Among 9 crystals of space group Pm that contain selenium, we looked for one with a minimum direct gap of 0.26 eV, allowing 0.03 eV, and evaluated the candidates one by one with rev-vdW-DF2 in VASP.

For each candidate the mean nearest-neighbour distance is already known from earlier calculations:

```
candidate     mean nearest-neighbour distance (Å)
Ge5Sn3TeSe7                                2.6495
Ge2Sn2TeSeS2                               2.5938
Pb8Te2Se5S                                 3.0263
PtSnSe2S2                                  2.4928
W2Mo2Te6SeS                                2.6072
W3MoSe3S5                                  2.4447
Ge5Sn3Se4S4                                2.5370
Ge3PbSe3S                                  2.5627
SnPb3Te2Se2                                3.0454
```

Since crystals of space group Pm that contain selenium with a larger mean nearest-neighbour distance have mostly shown a smaller minimum direct gap in earlier results, the candidates are chosen with this in mind.

Starting with Ge5Sn3Se4S4, we obtain 0.92 eV. The result exceeds the target, so the next choice was Pb8Te2Se5S, with its larger mean nearest-neighbour distance of 3.0263 Å. It gives 0.28 eV. This is within the tolerance, so the crystal sought has been found after two runs.